### Tuning the uniaxial stress of Al5Ga2InSb2As6 (Pm) through the strain along [010] under uniaxial stress

We search for the strain along [010] under uniaxial stress that gives Al5Ga2InSb2As6 (Pm) a uniaxial stress of 0.67 GPa within 0.10 GPa. The uniaxial stress is calculated with MACE-MPA-0 in MACE 0.3.16. Only the settings -2, -1, +1 and +2 % are available for calculation.

A first calculation at +2 % gives 1.42 GPa. The last result was too high. The relevant physical fact is that more stretching needs more tensile stress. Accordingly, +1 % was chosen next. This run gave 0.73 GPa. This is within the tolerance. The search is complete.